The question for this part of the work was which of 13 crystals of two elements reaches a volume per atom of 34.0 Å³, within 1.0 Å³. We answered it with r2SCAN+D3(BJ) calculations in VASP 6.6.1, one candidate after another.

For each candidate we already had the mean atomic mass, as shown in the following table.

```
candidate           mean atomic mass (u)
HgTe (zinc blende)                   164
RbCl (rock salt)                      60
NbRu (P4/mmm)                         97
HfSb2 (P4/nmm)                       141
InSe (CsCl type)                      97
MgB2 (P6/mmm)                         15
TiAl (CsCl type)                      37
BN (wurtzite)                         12
TiTe2 (CdI2 type)                    101
SnSe2 (CdI2 type)                     92
SiF (R-3m)                            24
PbTe (rock salt)                     167
MoSe2 (P6_3/mmc)                      85
```

Within crystals of two elements, earlier results show the mean atomic mass and the volume per atom rising together for the most part, with a higher mean atomic mass mostly meaning a larger volume per atom, and this informed the order of the search. Our starting point was TiAl, for which the calculation gave 15.7 Å³. Since the value lay below the target, the next candidate was HfSb2, which has a higher mean atomic mass of 141 u, and its calculation returned 23.8 Å³. The result was too low. We therefore chose a candidate with a higher mean atomic mass, PbTe with 167 u, and obtained 34.2 Å³. The search therefore stopped with this crystal as the one being looked for.